Which biaxial strain in the (001) plane gives Na2AlInSi4O12 (C2) a minimum direct gap of 4.17 eV? A deviation of up to 0.02 eV is accepted. The minimum direct gap is calculated with PBE in VASP. Runs are possible only at -1.2, 0, +1.2 and +2.4 %.

We start at +1.2 % and get 4.21 eV. The value is too high. One run cannot tell the direction. We try 0 % next and get 4.34 eV. The value moved away from the target. The next run is at +2.4 %, on the other side. It gives 4.11 eV. No setting meets the target of 4.17 eV. The neighbouring settings +1.2 % and +2.4 % bracket it, but neither result is within the tolerance. The closer one is +1.2 %, with 4.21 eV. A straight line between the two results reaches 4.17 eV at about +1.7 %.